The pressure at which the mean nearest-neighbour distance of Ta2Si (I4/mcm) equals 2.5584 Å within 0.0030 Å is sought. Calculations are carried out with PBEsol in the unnamed plane-wave code. No setting other than 0, 4, 8, 12 and 16 GPa can be used in a run.

At 0 GPa, a value of 2.5865 Å is obtained in the first run. So far the result is too high. It is known that pressure usually brings the atoms closer together. The search is therefore moved to 8 GPa, and 2.5585 Å is obtained. The search therefore ends, the target of 2.5584 Å having been reached within the tolerance after two runs.